The task is to find the biaxial strain in the (001) plane at which Ba2HfTiO6 (P4/mmm) has a density of 6.785 g/cm³, within 0.010 g/cm³, using MACE-MPA-0 in MACE. Calculations are available only at 0, +1, +2 and +3 %.

A first run at 0 % yields 7.070 g/cm³. +1 % comes next and gives 6.976 g/cm³. It was chosen because the value so far is too high and stretching a crystal usually lowers its density. Through the last two results, a straight line meets the target at about +3.0 %, so the next run is at +3 %. It gives 6.786 g/cm³. The search therefore ends, since the result is within the tolerance.